# Control of mean nearest-neighbour distance in Hg3Bi2S2Cl8 (C2/m) by biaxial strain in the (001) plane

At what biaxial strain in the (001) plane does the mean nearest-neighbour distance of Hg3Bi2S2Cl8 (C2/m) reach 2.6039 Å, within 0.0006 Å? Calculations with PBE+D3(BJ) in ABINIT are used to answer this. The available settings are limited to -3, -2, -1 and 0 %.

The first run, at 0 %, gives 2.6075 Å.

The value so far is too high. Since stretching a crystal usually moves its atoms apart, the next setting is -1 %, which gives 2.6037 Å.

With this result inside the tolerance, the search is complete after two runs.